## A screen of crystals of four elements for a target elastic constant C33

The search covers 15 crystals of four elements. Its aim is an elastic constant C33 of 148 GPa, within 10 GPa. Each step is one calculation with SevenNet-0 in SevenNet.

Each candidate has a volume per atom from earlier calculations. These values are collected in the table.

```
candidate	structure	volume per atom (Å³)
AlIn2As2P	I-4m2	26.3
Sc2GaInO6	R3	11.8
TaNbV2O10	P4	14.0
LaTiSeO2	P4/mmm	16.6
Na2GaBC2	P-6m2	12.8
InAg5AsO6	P312	13.9
TaMnMoP3	R3	13.8
Hf2SiGeO8	I-4m2	11.4
Al5Ni3CuIr	P4mm	12.8
Si4Ge2SnC3	R3m	15.4
Ti3V3Si2Ge	P-6	14.6
NbVCN	P3m1	10.4
ScInCdO4	R3m	14.2
LaYAl2O6	P4/mmm	10.7
GaIn2As2P	I-4m2	26.4
```

The choice of candidate follows a rule for crystals of four elements. In earlier results, a larger volume per atom mostly came with a lower elastic constant C33.

The calculation for LaYAl2O6 comes first. Its elastic constant C33 is 329 GPa. The value is too high. The search moves to a larger volume per atom. For LaTiSeO2, with 16.6 Å³, the result is 193 GPa. The target is lower. Hence AlIn2As2P is tried, whose volume per atom is larger at 26.3 Å³. Its value is 82 GPa. The search ends without a match. The results so far and the rule that guided the search place the wanted volume per atom between 16.6 Å³ and 26.3 Å³. No untried candidate has a volume per atom in that range. The closest result was that of LaTiSeO2, at 193 GPa.